# ZnS (P6_3mc): minimum direct gap against strain along [0001] under uniaxial stress

The goal is a minimum direct gap of 2.426 eV for ZnS (P6_3mc), within 0.010 eV. The setting varied is the strain along [0001] under uniaxial stress. Calculations use r2SCAN in the unnamed plane-wave code. Only the settings 0, +1.5, +3 and +4.5 % are available for runs.

A first calculation is made at 0 %. It returns 2.721 eV. An extreme setting was used first. Its result is too high. This leaves the settings on one side only. The workflow selects +3 % from them and obtains 2.538 eV. A straight line through the last two runs reaches the target at about +4.8 %. The nearest available setting is +4.5 %. The run at +4.5 % gives 2.426 eV. This value lies within the tolerance. The search is complete after three runs.